Using r2SCAN in GPAW, we determine the pressure at which RbN3 (P4/mmm) attains a volume per atom of 15.4 Å³, to within 0.2 Å³. We compute this quantity only at 0, 4, 8 and 12 GPa.

The first run, at 4 GPa, gives 16.9 Å³. With the current value too high, we turn to 8 GPa, because pressure lowers the volume per atom. This run yields 15.5 Å³. This run satisfies the tolerance and completes the search.